The biaxial strain in its plane at which TaWTe4 (single layer) reaches a given mean nearest-neighbour distance

To find the biaxial strain in its plane at which TaWTe4 (single layer) has a mean nearest-neighbour distance of 2.7657 Å (within 0.0010 Å), calculations were run with PBE using VASP. The data set contains runs for -1.5, 0, +1.5 and +3 %, and for no other settings.

The first setting tried is 0 %, and the result is 2.7588 Å.

The value so far is too low. Since stretching a crystal usually moves its atoms apart, the next run uses +3 %, which gives 2.7750 Å.

From a straight line through the last two points, the target lies at about +1.3 %. The run at +1.5 %, which is closest to that, gives 2.7654 Å.

Since this falls within the tolerance, the search is complete.

The runs described above are summarised in the table below, in the order in which they were performed.

| strain (%) | mean nearest-neighbour distance (Å) |
|---|---|
| 0 | 2.7588 |
| 3 | 2.7750 |
| 1.5 | 2.7654 |